This search determines the strain along [010] under uniaxial stress that brings the volume per atom of Ti3Co2Si3 (Cmcm) to 13.303 Å³, within 0.010 Å³. Calculations use r2SCAN and are performed in VASP. Runs are available only at the following settings: -2.4, -1.2, 0, +1.2 and +2.4 %.

The first run is made at 0 % and gives 13.428 Å³. Because stretching a crystal usually gives it more volume, and the value obtained so far is too high, the search moves to -1.2 %. This run gives 13.362 Å³. The last two results, joined by a straight line, put the target near -2.3 %. The run is made at -2.4 %, the closest available setting, and gives 13.297 Å³. The search is terminated: the tolerance is satisfied after three runs.

Runs, in chronological order:

<table>
<tr><th>strain (%)</th><th>volume per atom (Å³)</th></tr>
<tr><td>0</td><td>13.428</td></tr>
<tr><td>-1.2</td><td>13.362</td></tr>
<tr><td>-2.4</td><td>13.297</td></tr>
</table>